Calculations with r2SCAN in VASP were used to determine the pressure at which CoRuSi4 (R-3m) attains a mean nearest-neighbour distance of 2.238 Å, within 0.003 Å. Within this study, runs can be made at 0, 5, 10 and 20 GPa and at no other setting.

The first run, at 0 GPa, gives 2.304 Å. At this stage the result was too high. It is known that pressure usually brings the atoms closer together, so 10 GPa was chosen next, giving 2.268 Å.

At 20 GPa, the setting closest to the linear estimate of 18.3 GPa, the result is 2.239 Å. No further settings were tried, as this value falls within the tolerance. The search thus required three runs.